Screening crystals of two elements by refractive index

The search covers 12 crystals of two elements and seeks a refractive index of 3.1, within 0.1. Each step is one LDA calculation in the unnamed plane-wave code. The minimum direct gap of each candidate is known from earlier calculations and listed below.

```
candidate           minimum direct gap (eV)
AlN (rock salt)                         6.1
Mg2C3 (Pnnm)                            2.6
AlP (zinc blende)                       3.2
SiO2 (P3_121)                           6.1
AlN (zinc blende)                       4.4
AlN (NiAs type)                         5.5
GeO2 (P3_121)                           3.5
WSe2 (P6_3/mmc)                         1.6
AlSb (zinc blende)                      1.5
AlAs (zinc blende)                      2.0
TiO2 (P3_121)                           3.6
Y2O3 (P-3m1)                            4.7
```

Guide: among crystals of two elements, earlier results link a larger minimum direct gap with a lower refractive index in most cases.

The first candidate is GeO2. Its refractive index comes out as 1.8. The result is below the target. A smaller minimum direct gap is needed, so AlSb (1.5 eV) comes next and gives 3.4. The last two results give a linear estimate of about 1.9 eV for the minimum direct gap. Among the rest, AlAs (2.0 eV) is nearest. It gives 3.1. That is the crystal we were looking for, found after three runs.